We look for a minimum direct gap of 1.9 eV, within 0.1 eV, among 13 crystals of space group Cm. Each candidate is calculated in turn with r2SCAN in GPAW 26.7.0.

For each candidate, the formation energy is already available from earlier work. The table lists them.

| candidate | formation energy (eV/atom) |
|---|---|
| GaGe2SbTe5 | −0.08 |
| CaVAsO6 | −2.26 |
| KPTeH2O3 | −1.44 |
| Ta2Nb4O15 | −2.93 |
| Ta2O5 | −3.02 |
| Hf2TiGeO8 | −3.04 |
| Ga4SbAs3 | −0.37 |
| MgZrS3 | −1.67 |
| Y2In3BN6 | −0.56 |
| Ge2BiSbS5 | −0.26 |
| ScB3N4 | −1.05 |
| Ge2Bi2Te5 | −0.10 |
| B6AsP5 | −0.41 |

Among crystals of space group Cm, a higher formation energy has mostly gone with a smaller minimum direct gap in earlier results. The search uses this to pick candidates. For Hf2TiGeO8, the first candidate, the result is 3.5 eV. Too high, so a higher formation energy is wanted next. MgZrS3, with −1.67 eV/atom, gives 0.7 eV. Through the last two results a straight line suggests a formation energy near −2.26 eV/atom. CaVAsO6, at −2.26 eV/atom, is the nearest of the remaining candidates and gives 2.6 eV. After three runs, the search ends without a match. The results so far, together with the rule that guided the search, place the wanted formation energy between −2.26 eV/atom and −1.67 eV/atom, but none of the untried candidates falls in that range. The closest result was that of CaVAsO6, at 2.6 eV.